Finding the strain along [001] under uniaxial stress that gives ZrTa2 (I4/mmm) a chosen transverse strain

Let's find the strain along [001] under uniaxial stress at which the transverse strain of ZrTa2 (I4/mmm) hits 0.623 %, within 0.100 %. We use LAMMPS 22 Jul 2025 with EAM for each run. The list of possible settings is short: -3, -1.5, +1.5 and +3 %. Nothing outside that list can be run.

At +1.5 %, our first calculation comes out at −0.557 %. The value so far is too low. We know that a crystal that is stretched in one direction usually shrinks across it, so the next setting should be on the side this points to. That is −1.5 %, and it gives 0.560 %. Close enough, so no further runs are needed.